### The estimated Vickers hardness of crystals that contain silicon: a targeted search

Among 10 crystals that contain silicon, a crystal is sought whose estimated Vickers hardness equals 4.98 GPa to within 0.40 GPa. Candidates are calculated one after the other with PET-OMat-S in UPET.

The following table lists the volume per atom of the candidates, taken from earlier calculations.

| candidate | structure | volume per atom (Å³) |
|---|---|---|
| Si13Ge | R3m | 20.6 |
| Si5C | P3m1 | 16.8 |
| SiGe5N8 | R-3m | 9.9 |
| Si5Sn2C | P-42m | 20.5 |
| SiGe | P6_3mc | 22.0 |
| Si3C | Cmcm | 15.0 |
| SiSn | C2/m | 27.6 |
| Si4GeSn2C5 | Cm | 13.8 |
| Si9Sn | Imm2 | 21.7 |
| Si3Ge3Sn2 | Pm | 25.4 |

Earlier results for crystals that contain silicon show that those with a larger volume per atom mostly have a lower estimated Vickers hardness. This guides the choice of candidates.

For Si3C, the first candidate, the calculated estimated Vickers hardness is 11.86 GPa. The result lies above the target. Moving to a larger volume per atom, the next candidate is Si13Ge, at 20.6 Å³, and it gives 8.88 GPa. As the value exceeds the target, the next candidate is chosen with a larger volume per atom. This is Si3Ge3Sn2 (25.4 Å³), which yields 5.55 GPa. A straight line through the last two results puts the target at a volume per atom of about 26.2 Å³. Of those left, SiSn comes nearest (27.6 Å³), and it gives 5.19 GPa. This identifies the crystal sought, after four runs.